This section seeks the share of Ge replaced by P for which GeSn (Pm) attains a lattice parameter a of 5.99 Å, allowing a deviation of 0.01 Å. The lattice parameter a is calculated with LDA using CP2K 2026.2. Runs were possible at 0, 6.25, 12.5 and 25 % only, and the discussion below is confined to these settings.

The search begins at 12.5 %, where the result is 5.89 Å. The value lies below the target. To establish the direction of the dependence, the calculation is repeated at 25 %, where the result is 5.74 Å. Linear estimation from the two latest runs suggests a setting of about 4.2 %. The nearest available choice, 6.25 %, is calculated next and yields 5.96 Å. The last step moved the value in the right direction but not far enough. The next calculation is therefore made further on, at 0 %, and gives 6.01 Å. The results for the adjacent settings 0 % and 6.25 % bracket the target of 5.99 Å, and no setting lies between them. Since neither result is within the tolerance, the search concludes without success. The best available setting is 0 %, which gives 6.01 Å, while linear interpolation places the target at about 2.5 %.